The aim is a crystal with a maximum zone-centre phonon frequency without LO shift of 315 cm⁻¹, within 10 cm⁻¹, chosen from 14 elemental crystals. Candidates are calculated one by one with PBEsol in VASP. For each candidate the mean nearest-neighbour distance is already available from earlier calculations. I list them here.

```
candidate	structure	mean nearest-neighbour distance (Å)
Ti	P6/mmm	2.67
Fe	hcp	2.38
Ni	P6_3/mmc	2.45
Pd	Fd-3m	2.68
Sn	hcp	3.30
In	P6/mmm	3.05
S	P3_221	2.07
Ir	R-3m	2.70
Ag	P6/mmm	2.70
Te	P3_121	2.91
Al	R-3m	2.61
Ru	Fmm2	2.58
Rh	P6_3/mmc	2.67
Pt	Cmcm	2.72
```

For elemental crystals, I know from earlier results that the maximum zone-centre phonon frequency without LO shift mostly falls as the mean nearest-neighbour distance rises. Where I need a lower maximum zone-centre phonon frequency without LO shift, I pick a candidate whose mean nearest-neighbour distance is larger.

I start with Pt, whose maximum zone-centre phonon frequency without LO shift comes out at 181 cm⁻¹. Since the value lies below the target, I choose a crystal with a smaller mean nearest-neighbour distance. This is Fe (2.38 Å), which gives 341 cm⁻¹. A linear estimate from the last two runs gives a mean nearest-neighbour distance of about 2.44 Å. The closest candidate still available is Ni, at 2.45 Å, and it comes out at 311 cm⁻¹. This is near enough to 315 cm⁻¹, and I take this crystal as the one sought.